The question here is at which strain along [010] under uniaxial stress the transverse strain of GaInO3 (Cm) reaches 0.808 %, within 0.080 %, and we answer it with PBEsol calculations in VASP. Only the settings -3, -1.5, +1.5 and +3 % are available for runs, so the search is limited to these.

A first run at +1.5 % comes out at -0.399 %. Our current value is too low. Physics points the way here: a crystal that is stretched in one direction usually shrinks across it. Following that, we moved to -1.5 % and obtained 0.399 %. Drawing a straight line through the last two results puts the target near -3.0 %, so we run at -3 %, the closest setting available, and get 0.805 %. That is close enough to the target of 0.808 %, and no further runs are needed.